The aim is to find which of 13 crystals that contain lead has a band gap of 2.312 eV, within 0.100 eV. The band gap is calculated for one candidate at a time with WC in Quantum ESPRESSO 7.5.

For each candidate, the formation energy has been determined in earlier calculations:

| candidate | structure | formation energy (eV/atom) |
|---|---|---|
| CaTi2PbO6 | Pmm2 | -2.806 |
| PbTiO3 | cubic perovskite | -2.374 |
| SnPb | CsCl type | 0.040 |
| BaNaRePbO6 | F-43m | -1.905 |
| CaZrTiPbO6 | Pm | -2.847 |
| SnPb | P4/mmm | 0.124 |
| TaRuPb2O6 | P4/mmm | -1.659 |
| Hg3PbTe4 | P-43m | -0.067 |
| K2GePbO4 | C2 | -1.579 |
| NaRePb2O6 | Fm-3m | -1.434 |
| MgPbSeS | P3m1 | -0.765 |
| TaFePb2O6 | P4/mmm | -1.801 |
| CsPbI3 | Pnma | -1.197 |

In selecting candidates, use was made of the observation that crystals that contain lead with a higher formation energy mostly have a smaller band gap, according to earlier results. The first calculation, for SnPb (CsCl type), yields a band gap of 0.000 eV. The result lies below the target, so BaNaRePbO6, whose formation energy is lower at -1.905 eV/atom, is calculated next. It yields 1.960 eV. The straight line through the two latest results indicates a formation energy of about -2.254 eV/atom. Among those left, PbTiO3, at -2.374 eV/atom, is nearest. It yields 1.623 eV. PbTiO3 does not follow the rule of thumb, as its result lies further from the target. Factors other than the formation energy thus contribute. The search proceeds. To raise the result, a candidate with a lower formation energy is selected: CaZrTiPbO6 (-2.847 eV/atom), giving 2.873 eV. A linear estimate based on the two most recent results suggests a formation energy near -2.635 eV/atom. Calculated next is CaTi2PbO6, the nearest remaining at -2.806 eV/atom, giving 2.360 eV. This crystal is therefore the one sought.